Calculations with GFN1-xTB, done in tblite, are used to find the pressure at which the change in volume per atom of Ru (hcp) comes to -2.5 %, within a tolerance of 0.1 %. For reference, the available settings are 2, 4, 6 and 8 GPa, and no others.

At 8 GPa, the first calculation yields -3.3 %.

Since the first run already used the outermost setting and fell short, only one side of the range is left to try. With 4 GPa, the value comes out at -1.8 %.

A linear estimate from the last two runs puts the target near 5.9 GPa. The closest setting that can be used is 6 GPa, and it gives -2.6 %.

This falls within the tolerance, so the search is complete.